Here we look for the biaxial strain in its plane at which the mean nearest-neighbour distance of BN (single layer) equals 1.4567 Å, within 0.0020 Å, based on PBEsol calculations in VASP. Runs are available only at the following settings: 0, +0.75, +1.5 and +2.25 %.

The search starts at 0 %, which gives 1.4462 Å.
At this point the value is too low. We know that stretching a crystal usually moves its atoms apart. Following that, the next choice is +1.5 %, and the result is 1.4679 Å.
From a straight line through the two latest results, the target should be reached at roughly +0.73 %. At +0.75 %, the nearest setting available, the result is 1.4571 Å.
This result is close enough to the target of 1.4567 Å, and the search stops after three runs.